## Screening of crystals of two elements for a target density

This section describes a search among 10 crystals of two elements for a density of 3.32 g/cm³ (tolerance 0.30 g/cm³). Candidates were calculated sequentially with rev-vdW-DF2 in VASP. Known values of mean atomic mass for the candidates are collected in the table below.

```
candidate	mean atomic mass (u)
SiSe2 (Ibam)	62.01
Pt2Sn (I4/mmm)	169.62
HfCl3 (P6_3/mcm)	71.21
CuPd (CsCl type)	84.98
P2S3 (Pnma)	31.63
Ge3Sn (Imm2)	84.15
AsP (Cmc2_1)	52.95
ScN (rock salt)	29.48
GeAs (C2/m)	73.78
TiAl3 (I4/mmm)	32.20
```

Earlier results for crystals of two elements show that those with a higher mean atomic mass mostly have a higher density, and this trend was used to guide the choice of candidates.

We began with GeAs, obtaining a density of 5.23 g/cm³.

Being above the target, this result points to a lower mean atomic mass. AsP, with 52.95 u, was therefore calculated next and gives 4.19 g/cm³.

Joining the last two points by a straight line suggests a mean atomic mass of roughly 35.52 u. We therefore calculated TiAl3 (32.20 u), the closest of those left, obtaining 3.39 g/cm³.

This crystal is therefore the one sought, and the search ends here.